**Searching among crystals of four elements for a target minimum direct gap**

Among 11 crystals of four elements, we search for one with a minimum direct gap of 1.93 eV within 0.10 eV, calculating each candidate separately with LDA in GPAW. The crystal structures had been relaxed with PBE+D3(BJ) before these calculations. Each candidate's mean atomic mass is known in advance and is given in the following table.

```
candidate            mean atomic mass (u)
ZrHf3Se3S5 (Pm)                      85.3
AlGa2B3N6 (Amm2)                     23.6
Rb2Na2Br2O (I4/mmm)                  56.1
LiPH2O2 (C2/m)                       12.0
TaNbH2O6 (R3)                        37.2
In2BrClO2 (Pmm2)                     62.8
In6TeSe2S3 (Cm)                      89.2
K2CaH2Cl2 (P4/mmm)                   27.3
TiCu2P2Cl2 (Fmm2)                    44.0
MgPbBr2Cl2 (Cm)                      77.0
SrZrBr2O2 (P4mm)                     61.8
```

The next candidate was chosen using a trend from earlier results for crystals of four elements: a higher mean atomic mass mostly goes with a smaller minimum direct gap.

1. For the first candidate, In6TeSe2S3, the result is 0.19 eV.
2. This is too low, so a crystal with a lower mean atomic mass is next: SrZrBr2O2, whose mean atomic mass is 61.8 u. It gives 1.95 eV.

The result matches the target of 1.93 eV within the tolerance, so this crystal is the one sought.